Calculations with PET-OMat-S+D3(BJ) in UPET, one candidate at a time, should find which of 14 crystals that contain indium has an elastic constant C12 of 109.78 GPa within 1.00 GPa.

The following table collects the volume per atom of the candidates, as earlier calculations give it.

\begin{tabular}{lr}
\hline
candidate & volume per atom (Å³) \\
\hline
AlGa4InAs6 (R3) & 23.8 \\
In2SeS (P3m1) & 27.7 \\
Ga2InSb3 (P3m1) & 30.9 \\
GaInSe2 (P6\_3mc) & 27.0 \\
InSe (P6\_3/mmc) & 29.5 \\
Ga7InTe3Se5 (P3m1) & 27.0 \\
InTe (P6\_3/mmc) & 35.4 \\
AlGa2InTe4 (P3m1) & 31.2 \\
InAs (wurtzite) & 28.6 \\
GaIn2As2P (I-4m2) & 25.7 \\
Sc4InN5 (I4/m) & 11.5 \\
GaInAs2 (P3m1) & 25.8 \\
GaIn5P6 (P3m1) & 24.7 \\
In2SeS (P-3m1) & 27.9 \\
\hline
\end{tabular}

Among crystals that contain indium, a larger volume per atom mostly goes with a lower elastic constant C12, as earlier results show. The search uses this to choose its candidates. For In2SeS (P3m1), the first candidate, the calculated elastic constant C12 is 24.21 GPa. A smaller volume per atom should raise the value, so we try Sc4InN5 (11.5 Å³) and find 110.23 GPa. So the search ends here, with the crystal it looks for.